Selecting from crystals that contain caesium by their effective electron mass

The aim is to find, among 8 crystals that contain caesium, a crystal whose effective electron mass is 0.37 mₑ within 0.01 mₑ. We calculate one candidate after another, using revPBE+D3(BJ) in SIESTA 5.4.2.

For each candidate, the band gap is available from previous calculations and is listed below.

| candidate | band gap (eV) |
|---|---|
| Cs2GePbI6 (P4/m) | 0.92 |
| Cs2SnPbI4Br2 (Pmmm) | 0.62 |
| CsKCd2Cl6 (Fm-3m) | 1.94 |
| Cs2O (R-3m) | 1.16 |
| Cs2SnPbIBr5 (Pmmm) | 0.84 |
| Cs2SnPbI6 (P4/mmm) | 0.61 |
| Cs2SnPbI5Br (Pmmm) | 0.74 |
| CsKAgSbCl6 (F-43m) | 1.38 |

Within crystals that contain caesium, earlier results show the band gaps and effective electron masses mostly rising together, with a larger band gap usually meaning a larger effective electron mass. This is what guides our choice.

For the first candidate, Cs2GePbI6, the calculation gives 0.17 mₑ. The result is below the target, so we pick a crystal with a larger band gap. CsKAgSbCl6, at 1.38 eV, gives 0.36 mₑ. Its value matches the target of 0.37 mₑ within the tolerance, so this is the crystal the search was meant to find.